Which of 8 crystals of space group P-43m has a density of states near the Fermi level of 0.21 states/eV per atom, within 0.02 states/eV per atom? The density of states near the Fermi level is calculated with LAK in VASP 6.6.1, one candidate at a time. All calculations start from structures relaxed earlier with PBEsol. Candidates, with their mean atomic mass as already known:

| candidate | mean atomic mass (u) |
|---|---|
| Mg4VN4 | 22.7 |
| Mg4ReN4 | 37.7 |
| VZn4N4 | 40.9 |
| Zn4OsN4 | 56.4 |
| Ni4N | 49.8 |
| Ge7C | 65.1 |
| Ge3Sn5 | 101.4 |
| Sn7C | 105.4 |

The choice of the next candidate follows a trend from earlier results for crystals of space group P-43m: where the mean atomic mass is higher, the density of states near the Fermi level is mostly lower.

The calculation for Ge3Sn5 comes first and yields 0.01 states/eV per atom. The value is too low. The candidate Ge7C has a lower mean atomic mass, 65.1 u, and its result is 0.05 states/eV per atom. Since the value is below the target, the search moves to a lower mean atomic mass. VZn4N4, at 40.9 u, yields 0.22 states/eV per atom. This matches 0.21 states/eV per atom within the tolerance. The search ends here.